The task is to find, among 9 crystals of the CdI2 type, a crystal with a Fermi velocity of 3.4 ×10⁵ m/s, within 0.1 ×10⁵ m/s. We calculate the Fermi velocity for one candidate after another, with LDA in Quantum ESPRESSO. Before these calculations, the structures were relaxed with a different method, rev-vdW-DF2.

The table below lists the mean atomic mass of each candidate, which is already known.

```
candidate  mean atomic mass (u)
FeCl2                      42.2
CrSe2                      70.0
PtTe2                     150.1
TiSe2                      68.6
CoTe2                     104.7
CrS2                       38.7
GeSe2                      76.9
VS2                        38.4
TaSe2                     113.0
```

For crystals of the CdI2 type, earlier results suggest a simple trend: the mean atomic mass and the Fermi velocity tend to rise together, so a higher mean atomic mass mostly means a higher Fermi velocity. We let this trend guide the search.

For CoTe2, the first crystal we calculate, the Fermi velocity is 5.5 ×10⁵ m/s. This is too high, so we turn to a crystal with a lower mean atomic mass: FeCl2, whose mean atomic mass is 42.2 u. It gives 1.4 ×10⁵ m/s. The last two results give a linear estimate. The target should lie at a mean atomic mass of about 72.7 u. Among those left, CrSe2 is closest at 70.0 u. It yields 3.4 ×10⁵ m/s. With this, the target of 3.4 ×10⁵ m/s is met, and the search among the crystals ends.